We look among 11 crystals that contain yttrium for one with a band gap of 5.110 eV, within 0.200 eV. Each candidate is calculated separately with r2SCAN in the unnamed code. Before starting, it helps to collect what earlier calculations tell us about the mean nearest-neighbour distance of each candidate:

\begin{tabular}{lrr}
\hline
candidate & structure & mean nearest-neighbour distance (Å) \\
\hline
Y2ScAlO6 & P4/mmm & 2.031 \\
YNi2B2C & I4/mmm & 1.854 \\
KYS2 & R-3m & 2.872 \\
YIn3 & Cu3Au type & 3.264 \\
Y2AsTe & R-3m & 2.937 \\
Y2SiGeO7 & Cm & 1.778 \\
LuYAl6O12 & P1 & 1.824 \\
Y3ScCu4 & Im-3m & 2.954 \\
YVO4 & I4\_1/amd & 1.806 \\
YInPt2Bi & P4/nmm & 2.767 \\
Y4AlGaAs6 & P3m1 & 2.637 \\
\hline
\end{tabular}

Earlier results for crystals that contain yttrium show that those with a larger mean nearest-neighbour distance mostly have a smaller band gap. We use this to decide which candidate to try next.

We start with Y3ScCu4 and obtain 0.000 eV. With the value too low, the next choice is Y2SiGeO7, which has a smaller mean nearest-neighbour distance of 1.778 Å and gives 5.148 eV. The search ends here, since this is the crystal we wanted.